For SiO2 (rutile), the shear strain between [001] and [110] is varied until the mean nearest-neighbour distance lies within 0.001 Å of 1.735 Å. The mean nearest-neighbour distance at each setting is calculated with non-SCC DFTB in DFTB+ 25.1. Runs are available only at 0, +2.25, +4.5 and +6.75 %.

A first calculation at 0 % yields 1.754 Å. A run at one limit of the range gave a value that is too high. The search can only move inward from there. Next comes +4.5 %, with a result of 1.741 Å. A straight line through the last two runs reaches the target at about +6.6 %. The nearest available setting, +6.75 %, gives 1.734 Å. The value falls inside the tolerance, and the search ends here.

The runs described above are summarized below in chronological order.

```
strain (%)  mean nearest-neighbour distance (Å)
0                                         1.754
4.5                                       1.741
6.75                                      1.734
```